**Finding the biaxial strain in the (0001) plane at which GaInO3 (R32) has a given volume per atom**

Exercise: at which biaxial strain in the (0001) plane does the volume per atom of GaInO3 (R32) reach 11.360 Å³, within 0.010 Å³? We answer this with calculations using PET-OMat-S in UPET. The runs can be done at -2.25, -1.5, -0.75 and 0 %. No other settings are possible.

Start with 0 %. The calculation returns 11.645 Å³.

We have a value that is too high. It is known that stretching a crystal usually gives it more volume. This points to -1.5 % as the next setting. That run gives 11.460 Å³.

Draw a straight line through the last two results. It meets the target near -2.31 %. We run at -2.25 %, the closest setting. The result is 11.363 Å³.

The result lies within the tolerance. We are done after three runs.

We now collect the runs in one table. They appear in the order in which they were made.

| strain (%) | volume per atom (Å³) |
|---|---|
| 0 | 11.645 |
| -1.5 | 11.460 |
| -2.25 | 11.363 |